Which biaxial strain in the (001) plane puts the density of Ti2NbN3 (I4/mmm) at 6.149 g/cm³, allowing 0.010 g/cm³ either way? Runs with PET-OMat-S in UPET 0.3.1 provide the answer. The calculations could be run only at 0, +0.75, +1.5 and +2.25 %.

We start at 0 %. The result is 6.288 g/cm³.

So far the value is too high. Physics tells us that stretching a crystal usually lowers its density. That points the search toward +1.5 %. The run there gives 6.150 g/cm³. That counts as a match for 6.149 g/cm³. The search stops after two runs.